Searching films with (100) faces that contain phosphorus for a target ionisation energy

Which of 10 films with (100) faces that contain phosphorus has an ionisation energy of 4.912 eV, within 0.030 eV? The ionisation energy is calculated with PBEsol in VASP, one candidate at a time. Earlier calculations give the following mean nearest-neighbour distance for each of the candidates.

```
candidate	crystal structure	film	mean nearest-neighbour distance (Å)
Al2Ga2InP5(100)	Imm2	7.8 Å	2.357
Al4InSb4P(100)	I-4	19.2 Å	2.563
Al5AsP4(100)	I-4	4.4 Å	2.316
Al2GaP3(100)	Imm2	7.7 Å	2.333
La2Zn2SbPO2(100)	–	8 Å, P at the surface	2.360
In5SbAs2P2(100)	I-4m2	4.3 Å	2.555
Al3Sb2P(100)	Imm2	10.5 Å	2.454
Ga3As2P(100)	Pmn2_1	7.9 Å	2.384
Ga2In3P5(100)	I-4m2	4.0 Å	2.388
Al5As4P(100)	I-4m2	4.0 Å	2.372
```

Since earlier results for films with (100) faces that contain phosphorus show that those with a larger mean nearest-neighbour distance mostly have a lower ionisation energy, the mean nearest-neighbour distance of each candidate offered a guide to where its ionisation energy would lie.

For the first candidate, Al5As4P(100), the calculated ionisation energy is 5.654 eV.

The result is too high. Turning to a larger mean nearest-neighbour distance, the next candidate is Al3Sb2P(100) (2.454 Å), which gives 5.128 eV.

This is too high, so a crystal with a larger mean nearest-neighbour distance is next: In5SbAs2P2(100), whose mean nearest-neighbour distance is 2.555 Å. It gives 4.825 eV.

For reference, the mean nearest-neighbour distance sought lies in the interval from 2.454 Å to 2.555 Å, as follows from the results so far and the rule used to choose candidates. The untried candidates all lie outside this interval. The search therefore closes without a match, and the closest computed value is 4.825 eV, for In5SbAs2P2(100).